I wanted to find the biaxial strain in the (110) plane at which the Fermi velocity of LaZn (CsCl type) reaches 4.507 ×10⁵ m/s, within 0.005 ×10⁵ m/s, using PBE calculations in GPAW. The crystal structures were relaxed beforehand with PBEsol. In this setup, runs are possible only at -1.5, -1, -0.5 and 0 %.

At -1 %, the first result was 4.483 ×10⁵ m/s. The value is below the target. To find the direction, I tried -0.5 %, which gave 4.452 ×10⁵ m/s. The linear estimate from the two latest runs is -1.39 %. Taking the nearest setting, -1.5 %, I obtained 4.506 ×10⁵ m/s. The result lies within the tolerance of the target, so no further runs are needed.